## A step-by-step screen of crystals that contain scandium for a wanted Young's modulus

Suppose we need a crystal with a Young's modulus of 121.4 GPa, within 9.0 GPa, and we have 14 crystals that contain scandium to choose from. The Young's modulus is calculated with PET-OMAD-S in UPET, one candidate at a time.

The table below lists the formation energy of all candidates, taken from calculations done earlier.

```
candidate      structure  formation energy (eV/atom)
Y2Sc3N5             C2/m                      -1.960
Sc3PbB             Pm-3m                      -0.554
Sc2AlInN4           P2/m                      -1.247
Sc2GaBiN4           C2/m                      -0.760
ScAl3N4            Pm-3m                      -1.418
YSc3InN5              Cm                      -1.560
Sc2Al3In3N8         Cmm2                      -0.931
YSc2N3              Immm                      -1.974
YSc4Al4InN10         P-1                      -1.438
LaSc6GaN8           C2/m                      -1.597
Y3Sc4N7             C2/m                      -1.955
ScTi6V             P-6m2                       0.107
Cs2ScCuCl6         P-3m1                      -1.840
Sc4Zn4Cd2PdPt         Cm                      -0.524
```

Earlier results for crystals that contain scandium show that those with a higher formation energy mostly have a lower Young's modulus, and we can use this to guide our choice.

To get started, we calculate Sc2AlInN4 and obtain 303.4 GPa.

This is too high, so we next try a crystal with a higher formation energy: Sc3PbB, whose formation energy is -0.554 eV/atom. It gives 159.0 GPa.

From a linear estimate based on the last two results, the target lies at a formation energy of about -0.374 eV/atom. Among those left, Sc4Zn4Cd2PdPt is nearest (-0.524 eV/atom) and gives 117.5 GPa.

With this result we have found the crystal we were after, and no further calculations are needed. In total, the search for 121.4 GPa took three runs.